This search covers 12 crystals of space group C2/m. The target is a net spin moment per atom of 1.22 μB, within 0.05 μB, calculated with PBE in VASP 6.6.1 for one candidate at a time. Earlier calculations give the density of states near the Fermi level of each candidate, listed below.

\begin{tabular}{lr}
\hline
candidate & DOS within 0.2 eV of the Fermi level (states/eV per atom) \\
\hline
Cr2FeAuO4 & 0.3 \\
FeAu3 & 0.7 \\
Co3Cu & 1.0 \\
Ca2VTeO6 & 0.4 \\
ZrRuPb2O6 & 0.3 \\
CoCu2 & 1.0 \\
MnFeNi2 & 1.5 \\
TaMnSi4 & 0.3 \\
Cr2CoAuO4 & 0.3 \\
Co2Cu & 0.9 \\
Co2Rh & 1.4 \\
Fe2Ni3 & 1.0 \\
\hline
\end{tabular}

The choice is guided by earlier results for crystals of space group C2/m: in these, a higher density of states near the Fermi level mostly accompanies a larger net spin moment per atom.

The calculation for Co2Cu, the first candidate, gives a net spin moment per atom of 1.06 μB.

This is too low, so a crystal with a higher density of states near the Fermi level is taken next: Co3Cu, whose density of states near the Fermi level is 1.0 states/eV per atom. It gives 1.23 μB.

This crystal fulfils the requirement. No further candidates are examined.